Using LDA in CP2K 2026.2, the electron affinity was calculated for one candidate at a time, to find which of 11 films that contain aluminium reaches 4.95 eV, within 0.10 eV. The geometries used here come from an earlier relaxation with PBE, not with the method that produced the tabulated values.

Earlier calculations give the following values of band gap for the candidates.

```
candidate,crystal structure,film,band gap (eV)
Al2Ga3As5(100),Imm2,6.1 Å,0.330
AlGaS3(001),C2/m,6.9 Å,1.667
Al3Ga2As2P3(100),Imm2,4.0 Å,2.007
GaAlAs2(100),C2,20.3 Å,0.958
Al4TeSeC2(11-20),–,"7 Å, Se at the surface",0.868
Al2O3(100),Pbcn,14.2 Å,4.045
LaAlO3(100),I4/mcm,10.8 Å,3.490
Al2In3Sb3As2(100),Imm2,8.9 Å,0.640
AlInO3(11-20),R3c,10.4 Å,1.600
AlBN2(11-20),P3m1,8.6 Å,2.771
AlN(11-20),P6_3/mmc,8.3 Å,2.087
```

Earlier data on films that contain aluminium point the way here. Those with a larger band gap mostly show a smaller electron affinity. The first candidate is AlBN2(11-20), whose electron affinity comes out at 2.60 eV. Since the value is too low, the next candidate should have a smaller band gap. That is Al2Ga3As5(100), at 0.330 eV, and it yields 4.90 eV. The search is finished: this is the crystal that was sought, found after two runs.